**AlGa3Sb4 (Amm2) and the share of Ga replaced by In needed for a target mean nearest-neighbour distance**

This search asks which share of Ga replaced by In gives AlGa3Sb4 (Amm2) a mean nearest-neighbour distance of 2.72 Å, to within 0.01 Å. Each step is a PET-MAD-S 1.6 calculation in UPET. Each candidate setting must come from this list: 0, 33.3, 50, 83.3 and 100 %.

The first run, at 33.3 %, gives 2.69 Å. We are below the target but cannot yet tell which way to move, so the next run uses 0 % and returns 2.66 Å.

Since the step worsened the result, the next run lies on the opposite side, at 83.3 %. It gives 2.72 Å. The value falls inside the tolerance around the target, which ends the search after three runs.

Here are all the runs, in the order they were made.

```
share replaced (%),mean nearest-neighbour distance (Å)
33.3,2.69
0,2.66
83.3,2.72
```